Searching crystals that contain silicon for a desired formation energy

Our target is a formation energy of -2.652 eV/atom, within 0.100 eV/atom, among 16 crystals that contain silicon. Candidates are calculated one at a time with PBEsol+D3(BJ) in SIESTA.

Each candidate's mean nearest-neighbour distance is already available from earlier calculations, and we list these values here.

\begin{tabular}{lrr}
\hline
candidate & structure & mean nearest-neighbour distance (Å) \\
\hline
CaSi6N8 & Imm2 & 1.7671 \\
In2Si2O7 & C2/m & 1.7280 \\
Si5SnN8 & Pm & 1.7564 \\
SiC & wurtzite & 1.8822 \\
Mg2SiPbP4 & I-4 & 2.3613 \\
SiO2 & I-4m2 & 1.6296 \\
SnSiO4 & Pmmm & 1.8827 \\
SiC & P6\_3mc & 1.8832 \\
Si2GeSnO8 & Pm & 1.8359 \\
SiSn5N8 & Pm & 1.9607 \\
Si3SnC4 & P-43m & 1.9357 \\
Si3GeO8 & Cmmm & 1.7844 \\
SiSn3 & P-4m2 & 2.6645 \\
Si3Sn3N8 & Pm & 1.8251 \\
SiC & zinc blende & 1.8849 \\
SiGe2PbN4O2 & P1 & 1.7848 \\
\hline
\end{tabular}

Earlier work on crystals that contain silicon shows that their mean nearest-neighbour distance and formation energy mostly rise together: a larger mean nearest-neighbour distance tends to mean a higher formation energy. This informs our choice.

For Si5SnN8, the first candidate, we obtain -1.124 eV/atom. This is too high, so we turn to a crystal with a smaller mean nearest-neighbour distance: SiO2, whose mean nearest-neighbour distance is 1.6296 Å. It gives -2.646 eV/atom. The result falls within the tolerance, so this is the crystal the search was after.